This search determines the biaxial strain in the (0001) plane that brings the mean nearest-neighbour distance of SiC (wurtzite) to 1.8909 Å (tolerance 0.0020 Å). Each run is a PBE calculation in GPAW. Runs are available only at -1.5, -0.75, 0, +0.75 and +1.5 %.

The search starts at +1.5 %, where the value is 1.9145 Å. The result so far is too high. Since stretching a crystal usually moves its atoms apart, the next run uses +0.75 %, which gives 1.9080 Å. A linear estimate from the last two runs puts the target near -1.22 %. The closest setting available is -1.5 %, and it yields 1.8761 Å. From the last two runs, a straight line places the target at roughly -0.46 %, so the nearest available setting, -0.75 %, is run next and gives 1.8865 Å. The target falls between -0.75 % and +0.75 %. A run at 0 % gives 1.8972 Å. The search ends without a match. Results for -0.75 % and 0 %, adjacent settings, lie on either side of 1.8909 Å, both outside the tolerance. The nearest is -0.75 % at 1.8865 Å. Interpolating linearly gives about -0.44 %.